This section determines the pressure required for CdPbS2 (P3m1) to reach a change in volume per atom of -2.38 % within 0.20 %. All runs were performed in ABINIT at the PBE level. No settings other than 0.5, 1, 1.5 and 2 GPa are accessible in the calculations.

At 1.5 GPa, the first calculation yielded -3.58 %.

The value falls short of the target, and with a single point the direction of change is unknown. A second calculation at 0.5 GPa gave -1.27 %.

Joining the last two results by a straight line puts the target at roughly 0.98 GPa. At 1 GPa, the nearest available setting, the result was -2.46 %.

This is within the tolerance of the target, and the search was ended after three runs.